This search looks for the strain along [1-100] under uniaxial stress that brings the density of states near the Fermi level of Ti3Co3SiGe2 (P-6) to 0.840 states/eV per atom (tolerance 0.004 states/eV per atom). Calculations use PBEsol in GPAW. Before these calculations, all structures had been relaxed with r2SCAN. The available settings are limited to 0, +1.2, +2.4 and +3.6 %, and the answer must be sought among these.

Starting point 0 %, result 0.785 states/eV per atom. First run was at the edge of the available settings, and the value fell short. That leaves only settings on one side to try. Running +1.2 % next: 0.810 states/eV per atom.

Drawing a straight line through the last two points puts the target near +2.6 %. So next is +2.4 %: 0.837 states/eV per atom. This falls within the tolerance of the target, and the search ends after three runs.